## How we picked a crystal by its transverse speed of sound from crystals that contain aluminium

Among 15 crystals that contain aluminium, we looked for a crystal whose transverse speed of sound came to 2.222 km/s, to within 0.080 km/s, running PBEsol in VASP for one candidate at a time.

What we knew going in was the mean atomic mass of each candidate, shown below.

```
candidate              mean atomic mass (u)
KAlC2O6 (R-3)                          18.6
ZrTaAl2 (P4/mmm)                       81.5
AlGaIn2O6 (R3)                         42.2
TaAl5CuW (P4/mmm)                      70.4
Mn2Al3Co (P4/mmm)                      41.6
ScAlO3 (P6_3/mmc)                      24.0
Y3Al2InN6 (P31m)                       43.3
AlGaCo (half-Heusler)                  51.9
Al3GaIn2Sb6 (P3m1)                     92.6
Al3BAs2P2 (P3m1)                       37.9
AlGa2As2N (I-4m2)                      55.0
YVAl6 (I4mm)                           37.7
AlInS2 (Pmn2_1)                        51.5
Zr2AlSi2 (Immm)                        53.1
Al8Ru3Os (Immm)                        59.1
```

Among crystals that contain aluminium, earlier results showed a higher mean atomic mass mostly going with a lower transverse speed of sound, and that guided which candidate we picked.

The first candidate was Mn2Al3Co, and its transverse speed of sound came out as 4.126 km/s.

To bring the value down, the next pick had a higher mean atomic mass. It was Al3GaIn2Sb6, whose mean atomic mass was 92.6 u, and the result was 2.235 km/s.

That result met the target, and we were done after two runs.